## Selection of cadmium vacancies in crystals that contain sulfur by defect formation energy

PBE calculations in VASP are used to find, among 11 cadmium vacancies in crystals that contain sulfur, one with a defect formation energy of 4.04 eV. A result within 0.07 eV counts as a match. Candidates are calculated one by one.

Below is the maximum shift of a host atom for every candidate. These values were calculated earlier.

```json
[
  {"candidate": "Cd4Hg2TeS5", "crystal structure": "Cm", "defect": "Cd vacancy (site 1 of 4), cell of 23 atoms", "max. shift of a host atom (Å)": 0.206},
  {"candidate": "ZnCd4Te3S2", "crystal structure": "R3m", "defect": "Cd vacancy (next to 1 S and 3 Te), cell of 29 atoms", "max. shift of a host atom (Å)": 0.366},
  {"candidate": "Cd6Se5S", "crystal structure": "P3m1", "defect": "Cd vacancy (site 5 of 6), cell of 35 atoms", "max. shift of a host atom (Å)": 0.155},
  {"candidate": "Cd5HgTe3S3", "crystal structure": "Pm", "defect": "Cd vacancy (site 2 of 5), cell of 23 atoms", "max. shift of a host atom (Å)": 1.235},
  {"candidate": "MgCdS2", "crystal structure": "P3m1", "defect": "Cd vacancy, cell of 35 atoms", "max. shift of a host atom (Å)": 0.102},
  {"candidate": "Zn3Cd2SeS4", "crystal structure": "R3m", "defect": "Cd vacancy (site 2 of 2), cell of 29 atoms", "max. shift of a host atom (Å)": 0.188},
  {"candidate": "Cd8Te6SeS", "crystal structure": "Pmm2", "defect": "Cd vacancy (next to 1 Se and 3 Te), cell of 31 atoms", "max. shift of a host atom (Å)": 0.293},
  {"candidate": "CdS", "crystal structure": "zinc blende", "defect": "Cd vacancy, cell of 31 atoms", "max. shift of a host atom (Å)": 0.073},
  {"candidate": "Cd7Se2S5", "crystal structure": "R3m", "defect": "Cd vacancy (site 4 of 7), cell of 41 atoms", "max. shift of a host atom (Å)": 0.111},
  {"candidate": "MgZn2CdS4", "crystal structure": "P3m1", "defect": "Cd vacancy, cell of 31 atoms", "max. shift of a host atom (Å)": 0.180},
  {"candidate": "CdZnS2", "crystal structure": "P3m1", "defect": "Cd vacancy (site 3 of 4), cell of 47 atoms", "max. shift of a host atom (Å)": 0.223}
]
```

Earlier results for cadmium vacancies in crystals that contain sulfur show that a larger maximum shift of a host atom mostly goes with a lower defect formation energy. This guides the choice of candidates.

The first run is for the Cd vacancy in Zn3Cd2SeS4. Its defect formation energy is 3.63 eV.

The value falls short. Moving to a smaller maximum shift of a host atom, the next candidate is the Cd vacancy in CdS (0.073 Å). It gives 4.05 eV.

The search ends with this crystal, after two runs. Its result is within the tolerance.